Locating a desired volume per atom among crystals that contain calcium

To find which of 12 crystals that contain calcium has a volume per atom of 23.0 Å³ within 0.7 Å³, I calculated the candidates one by one using the chgnet package at the CHGNet 0.3.0 level. For all candidates the mean atomic mass is known beforehand, as shown here.

```
candidate            mean atomic mass (u)
BaCaTi2O6 (Imm2)                       37
CaCdO2 (P4/mmm)                        46
CaAgAs (P6_3/mmc)                      74
Ca2HfGeO6 (P4/mmm)                     43
Ca2Fe2BrClO4 (Cm)                      37
Ca2ScVO6 (I4/m)                        27
CaIn2As2 (P6_3/mmc)                    84
Sr3CaSe4 (Pm-3m)                       77
BaCaNb2O6 (P4/mmm)                     46
CaCd (CsCl type)                       76
CaZn2Sb2 (P-3m1)                       83
CaCo2As2 (I4/mmm)                      62
```

In earlier results for crystals that contain calcium, those with a higher mean atomic mass mostly had a larger volume per atom. I relied on this when choosing the next candidate.

1. I began with CaZn2Sb2, which gave 26.2 Å³.
2. This is too high, so I turned to a crystal with a lower mean atomic mass: CaAgAs, whose mean atomic mass is 74 u. It gave 22.8 Å³.

With this result inside the tolerance, this crystal is the one sought, found after two runs.